At which biaxial strain in the (10-10) plane does the minimum direct gap of Al2O3 (R-3c) come to 7.530 eV, to within 0.040 eV? Calculations with HSE06@PBE in GPAW are used to find out. The crystal structures had been relaxed with PBEsol before these calculations. Permitted settings for the runs: 0, +0.75, +1.5 and +2.25 %.

The first run, at 0 %, gives 7.978 eV. The first run used a setting at one end of the range, and its result was too high. Only settings on one side of it remain, so +0.75 % is run next. It gives 7.844 eV.

A straight line through the last two runs reaches the target at about +2.51 %. The nearest available setting is +2.25 %, which gives 7.452 eV. The target is bracketed by +0.75 % and +2.25 %. A run at +1.5 %, which lies between the two, gives 7.651 eV. Of the available settings, +1.5 % and +2.25 % are neighbours whose results lie on either side of the target of 7.530 eV, both outside the tolerance. +2.25 % gives the closest value, 7.452 eV. The target would be reached at about +1.96 % on a straight line between the two results.